We look for a formation energy of −1.96 eV/atom, within 0.08 eV/atom, among 10 crystals that contain lead. One crystal is calculated at a time. The method is SevenNet-0, and the program is SevenNet 0.13.0. The table below gives the known mean atomic mass of every candidate.

| candidate | mean atomic mass (u) |
|---|---|
| Pb2ClF3 (R3m) | 84.47 |
| ZrHfPb2O6 (Pmm2) | 78.01 |
| SrTi3Pb2O9 (Amm2) | 52.64 |
| SiPbO4 (F-43m) | 49.88 |
| Hg3Pb3Te5S (Pmmm) | 157.79 |
| Pb2SeS (P4/mmm) | 131.36 |
| Tl2SnPbF6 (P4/mmm) | 84.87 |
| SrZrHfPbO6 (F-43m) | 66.05 |
| SrNb2PbO6 (I-42m) | 57.66 |
| HfSn2Pb3O9 (Cmmm) | 78.77 |

Among crystals that contain lead, a higher mean atomic mass usually goes with a higher formation energy. The search uses this to pick the next candidate.

1. The first crystal tried is ZrHfPb2O6, with a formation energy of −2.53 eV/atom.
2. The value falls short of the target. The search moves to a higher mean atomic mass. Pb2ClF3 has 84.47 u and gives −2.07 eV/atom.
3. This is too low. So a crystal with a higher mean atomic mass is next: Tl2SnPbF6, with 84.87 u. It gives −2.02 eV/atom.

The search is complete after three runs. This crystal meets the target.